Finding the pressure that gives Cd2AsCl (R-3m) the wanted lattice parameter c

Goal: find the pressure at which Cd2AsCl (R-3m) has a lattice parameter c of 19.1938 Å, give or take 0.0500 Å. Method: PBE in CP2K. For this check, the available settings are 0, 2, 4 and 6 GPa, so the answer has to come from one of those.

Starting at 0 GPa gives 19.9914 Å. Pressure usually shortens the lattice parameters. Given that the value is too high, 2 GPa is the sensible next setting, and it gives 19.6193 Å. A straight line through the last two runs reaches the target at about 4.3 GPa. The nearest available setting is 4 GPa, which gives 19.3106 Å. The last step went the right way but not far enough, so next is 6 GPa, further on. It gives 19.0433 Å. This search ends without a match. The target, 19.1938 Å, falls between the results for the neighbouring settings 4 GPa and 6 GPa, and neither is close enough. 4 GPa comes nearest, with 19.3106 Å. A linear estimate puts the target at roughly 4.9 GPa.